Screening of crystals that contain indium for a target longitudinal speed of sound

Among 8 crystals that contain indium, one with a longitudinal speed of sound of 4.098 km/s, within 0.060 km/s, was sought. The longitudinal speed of sound was calculated for one candidate at a time with tblite 0.8.0 at the GFN1-xTB level. The candidates are listed below together with their mean nearest-neighbour distance, taken from earlier calculations.

| candidate | structure | mean nearest-neighbour distance (Å) |
|---|---|---|
| Ga3In2P5 | C2 | 2.45 |
| Al3Ga2InAs3P3 | Cm | 2.40 |
| In2AsP | I-42d | 2.59 |
| Al5InP6 | P3m1 | 2.41 |
| Al3In2AsP4 | R3m | 2.42 |
| AlIn5P6 | P3m1 | 2.53 |
| Al2In3P5 | Imm2 | 2.43 |
| Al5InP6 | Pmm2 | 2.41 |

In earlier results for crystals that contain indium, candidates with a larger mean nearest-neighbour distance mostly showed a lower longitudinal speed of sound. The search is directed accordingly.

1. The calculations began with Al5InP6 (P3m1), whose longitudinal speed of sound came out as 6.431 km/s.
2. The value exceeds the target. Accordingly, In2AsP, whose mean nearest-neighbour distance is larger at 2.59 Å, was calculated next and yielded 4.092 km/s.

This crystal is therefore the one that was sought, and the search is ended.